At which biaxial strain in the (0001) plane does the volume per atom of NaCNO (R3m) reach 13.759 Å³, within 0.030 Å³? This is determined here through r2SCAN calculations in GPAW. Only the settings -1.5, -0.75, 0, +0.75 and +1.5 % are accessible to the calculations.

Starting at 0 %, the value obtained is 13.926 Å³. At this stage the result is too high. It is known that stretching a crystal usually gives it more volume. The search therefore moves to -0.75 %, where the value is 13.766 Å³. The value is sufficiently close to the target of 13.759 Å³, and the search is complete after two runs.